## Strain along [1-100] under uniaxial stress and the volume per atom of Al6GaP7 (R3m)

This section determines, by revPBE calculations in SIESTA 5.4.2, the strain along [1-100] under uniaxial stress for which the volume per atom of Al6GaP7 (R3m) is 21.48 Å³, within 0.02 Å³. The setting can take only the values 0, +1, +2 and +3 %, and no others are available for calculation.

The search begins at +1 %, where the result is 21.37 Å³.

At this stage the result was too low. It is known that stretching a crystal usually gives it more volume. Accordingly, the search moved to +3 %, where the calculated value was 21.60 Å³.

The straight line through the two most recent points crosses the target at about +2.0 %. A run at +2 %, the nearest available setting, gives 21.48 Å³.

As this is within the tolerance of the target value, no further runs were made. The search required three runs.